For Al2GaInN4 (P4/mmm), we look for the pressure that gives a minimum direct gap of 3.651 eV, accepting a deviation of 0.020 eV. The runs are done with GPAW at the HSE06@PBE level. Structural relaxation was done beforehand, with PBEsol. The runs can only be carried out at the following settings: 0, 2, 4 and 8 GPa.

At 0 GPa, the first calculation gives 3.524 eV. The first run used a setting at one end of the available range, and its result came out too low. Only settings on one side are left to try, so the next run uses 2 GPa. It gives 3.617 eV.

Since the last step moved toward the target but fell short, we continue in the same direction to 4 GPa, which yields 3.705 eV. Between 2 GPa and 4 GPa there is no further setting to try. Their results bracket the target of 3.651 eV, but neither lies within the tolerance, so the search stops here. We report 2 GPa as the closest, with 3.617 eV, and note that a linear interpolation places the target at about 2.8 GPa.